Which of 11 crystals that contain indium has an effective electron mass of 0.09 mₑ, within 0.01 mₑ? Candidates were calculated one at a time using r2SCAN in VASP. The crystal structures had been relaxed with PBE beforehand. Previously calculated minimum direct gaps of the candidates are listed below.

```json
[
  {"candidate": "Al3InN4 (P-6m2)", "minimum direct gap (eV)": 2.6},
  {"candidate": "Mg2In2O5 (C2/m)", "minimum direct gap (eV)": 2.3},
  {"candidate": "HfIn2GeO7 (Cm)", "minimum direct gap (eV)": 3.0},
  {"candidate": "ZnIn2O4 (spinel)", "minimum direct gap (eV)": 1.7},
  {"candidate": "Sc2GaInO6 (R3)", "minimum direct gap (eV)": 3.9},
  {"candidate": "Al2InP2N (I-4m2)", "minimum direct gap (eV)": 0.7},
  {"candidate": "LuInSi2O7 (C2)", "minimum direct gap (eV)": 4.0},
  {"candidate": "In2SeS (Pmn2_1)", "minimum direct gap (eV)": 1.8},
  {"candidate": "AlInSbP (P3m1)", "minimum direct gap (eV)": 0.3},
  {"candidate": "YInN2 (R-3m)", "minimum direct gap (eV)": 2.2},
  {"candidate": "GaInTl2Se4 (I-42m)", "minimum direct gap (eV)": 1.0}
]
```

The choice was guided by earlier results for crystals that contain indium, among which a larger minimum direct gap mostly went with a larger effective electron mass. Run one was done for GaInTl2Se4 and gave 0.41 mₑ. To bring the value down, a smaller minimum direct gap was needed. AlInSbP, at 0.3 eV, was calculated and returned 0.09 mₑ. The calculation for AlInSbP gave 0.09 mₑ, which met the target of 0.09 mₑ. In total, two runs were needed.